The aim is to find which of 9 crystals of space group R-3m that contain sulfur has a minimum direct gap of 0.7 eV, to within 0.1 eV. The minimum direct gap is calculated for one candidate at a time with r2SCAN in VASP. Note on method: the structures were relaxed with PBE ahead of, and independently of, the calculations reported here.

The table below lists the known mean atomic mass of each candidate.

```
candidate  mean atomic mass (u)
HfSn3S8                    65.9
CsLaS2                     84.0
Rb2Al2SO3                  38.1
Pb5SeS4                   124.3
Cs2Al2SO3                  50.0
Pb5Se3S2                  133.7
Zr3PtS8                    60.4
Cd2SeS                     84.0
K2Al2SO3                   26.5
```

The choice is guided by earlier results for crystals of space group R-3m that contain sulfur, in which a higher mean atomic mass usually accompanies a smaller minimum direct gap. Starting with CsLaS2 gives a minimum direct gap of 3.0 eV. Since the result is above the target, Pb5Se3S2 is chosen next for its higher mean atomic mass of 133.7 u. Its result is 0.7 eV. This meets the target of 0.7 eV to within tolerance, and the search among the crystals ends.